# Screening of crystals that contain phosphorus for a given effective hole mass

We screen 9 crystals that contain phosphorus for an effective hole mass of 0.42 mₑ, with a tolerance of 0.02 mₑ. Each calculation uses PBEsol in GPAW and treats a single candidate.

For each candidate, the minimum direct gap is known from previous calculations. These values are shown below.

```
candidate     structure  minimum direct gap (eV)
Ba3Pb3P4S16        C2/m                    1.703
Al4AsP3            Amm2                    1.311
Al4AsP3              Pm                    1.311
Sr2PCl             R-3m                    1.462
Si2P2S           Cmc2_1                    1.326
CaCd2P2           P-3m1                    0.875
BP             wurtzite                    2.689
Al8As5P3             Pm                    1.244
ZnSnAsP      I2_12_12_1                    0.322
```

Previous results on crystals that contain phosphorus indicate that the effective hole mass is mostly larger where the minimum direct gap is larger. The search relies on this trend.

Our first candidate, Al4AsP3 (Pm), yields 0.33 mₑ.

The result undershoots. A larger minimum direct gap should help, so we take Sr2PCl (1.462 eV). It returns 0.71 mₑ.

The last two results define a straight line. It meets the target at a minimum direct gap of roughly 1.347 eV. We take Si2P2S (1.326 eV), the nearest candidate left, and obtain 0.43 mₑ.

The target, 0.42 mₑ, is thus met by this crystal. In total the search took three runs.